I ask at which pressure the minimum direct gap of NaLiBrCl (R3m) reaches 5.888 eV, within 0.009 eV, and answer this with LAK calculations in VASP. For this question I was limited to 0, 0.5, 1 and 1.5 GPa.

I start at 0 GPa and obtain 5.704 eV. I began at an extreme of the setting range and obtained a value below the target. That left settings on one side only, and I continued with 1 GPa, which yielded 5.834 eV. Following a straight line through the last two runs, the target should lie near 1.42 GPa. The nearest available setting, 1.5 GPa, gives 5.883 eV. This matches the target of 5.888 eV within the tolerance, so I stopped the search after three runs.